For Na2Zn2SiSe (P4mm), we searched for the biaxial strain in the (001) plane that brings the in-plane stress to −1.619 GPa, allowing a deviation of 0.300 GPa, using PBEsol as implemented in VASP. Runs are available at -3, -1.5, +1.5 and +3 % and at no other settings.

The first run, at −3 %, gives −2.971 GPa. The value so far is too low. Since more stretching needs more tensile stress, the next run moved to +1.5 %, which gave 1.241 GPa. A straight line through the last two runs reaches the target at about −1.6 %. The nearest available setting is −1.5 %, which gives −1.491 GPa. This is within the tolerance of the target value, so the search ends here after three runs.